The question was which of 11 crystals of three elements had a mean nearest-neighbour distance of 2.641 Å, within 0.030 Å. The mean nearest-neighbour distance was calculated for one candidate at a time with r2SCAN in GPAW 26.7.0. The search made use of the mean atomic mass, known for every candidate, as listed in the following table.

```
candidate          mean atomic mass (u)
Lu3TlC (Pm-3m)                      148
LaNi2Ge2 (I4/mmm)                    80
Ba3SnO4 (I4/mmm)                     74
Zr2W3Si4 (C2/m)                      94
InAgI2 (I4/mcm)                     119
TaV4Si3 (I4/mcm)                     59
Nb2Cd3As4 (P-43m)                    91
LiCuH2 (P4/mmm)                      18
HfWN2 (P-3m1)                        98
TaAlRu2 (P4/mmm)                    103
Al2GaN3 (P3m1)                       28
```

Previous results for crystals of three elements indicated that the mean atomic mass and the mean nearest-neighbour distance mostly rose together, with a higher mean atomic mass usually meaning a larger mean nearest-neighbour distance. This informed the selection. The first candidate was LiCuH2, whose mean nearest-neighbour distance came out as 1.818 Å. This was too low, so a crystal with a higher mean atomic mass was tried next: TaAlRu2, with a mean atomic mass of 103 u. It gave 2.662 Å. This crystal met the target within the tolerance, which concluded the search after two runs.